## Searching over strain along [11-20] under uniaxial stress for a target mean nearest-neighbour distance in Bi5Sb3 (R3m)

Here we search for one setting. What strain along [11-20] under uniaxial stress brings the mean nearest-neighbour distance of Bi5Sb3 (R3m) to 3.0426 Å? We accept any result within 0.0003 Å. The runs use CP2K with PBE. Our choice is limited to -1.6, -0.8, 0, +0.8 and +1.6 %. Any other setting is outside what we can compute.

First try: −0.8 %. This gives 3.0339 Å. We are too low at the moment. Recall that stretching a crystal usually moves its atoms apart. This points us to 0 %, which gives 3.0387 Å.

A linear estimate from the last two runs puts the target near +0.65 %. We take the closest setting we have, +0.8 %. The result is 3.0420 Å. We are closer, yet not there. Going further, to +1.6 %, we get 3.0427 Å. That meets the tolerance. No further runs are needed.

For reference, the next table repeats each run from the text above, in the sequence in which the runs were carried out.

| strain (%) | mean nearest-neighbour distance (Å) |
|---|---|
| −0.8 | 3.0339 |
| 0 | 3.0387 |
| 0.8 | 3.0420 |
| 1.6 | 3.0427 |